The goal is the share of S replaced by Te at which GaInS2 (R3m) has a density of 5.58 g/cm³, to within 0.08 g/cm³. Each run uses MACE-MPA-0+D3(BJ) in MACE. The available settings are 0, 25, 50, 75 and 100 %. No others can be computed.

We start at 0 % and get 4.25 g/cm³. The value from the first run is too low. That run used an extreme setting, so every remaining setting lies on one side. We try 25 % next and get 4.81 g/cm³. By a linear estimate, the target lies at about 59 %. The closest available setting is 50 %, and it gives 5.31 g/cm³. The linear estimate from the last two runs is about 64 %. We take 75 %, the nearest available, and obtain 5.53 g/cm³. So 75 % is the answer. It gives 5.53 g/cm³, within tolerance.